The biaxial strain in the (001) plane at which the density of ZrN (rock salt) reaches 6.87 g/cm³, within 0.03 g/cm³, is sought by calculations with PBE in VASP 6.6.1. Runs are possible only at the following settings: -3, -1.5, 0, +1.5 and +3 %.

The initial calculation is performed at 0 % and yields 7.20 g/cm³. Because stretching a crystal usually lowers its density, and the value so far is too high, the search was moved to +3 %. A value of 6.87 g/cm³ was found. The tolerance is met, and the search is concluded after two runs.